The search seeks, among 13 crystals of space group P-4m2 that contain nitrogen, one with an effective electron mass of 0.60 mₑ to within 0.02 mₑ, calculating each candidate in turn with PBE in VASP 6.6.1. The band gap of each candidate, known from earlier calculations, is listed below.

| candidate | band gap (eV) |
|---|---|
| Al2Ga3InN6 | 1.373 |
| RbCaScN2 | 1.115 |
| KLiHfN2 | 1.772 |
| RbScZnN2 | 0.768 |
| Sc2AlInN4 | 1.696 |
| Ga4P3N | 0.507 |
| B2PN | 0.477 |
| LuSbN2F2 | 0.370 |
| InBN2 | 0.683 |
| YInN2 | 0.520 |
| YGaN2 | 0.390 |
| Ba2Hf2H3N3 | 1.360 |
| KLiZrN2 | 1.961 |

For crystals of space group P-4m2 that contain nitrogen, earlier results indicate that the effective electron mass mostly rises with the band gap: a larger band gap usually means a larger effective electron mass. This informs the selection. For YGaN2, the first candidate, the effective electron mass comes out as 0.22 mₑ. To raise the result, KLiHfN2, with a larger band gap of 1.772 eV, is calculated next: 0.54 mₑ. Too low, so the search turns to a larger band gap, choosing KLiZrN2 (1.961 eV), which gives 0.61 mₑ. This meets the target of 0.60 mₑ within the tolerance, so the crystal is the one looked for.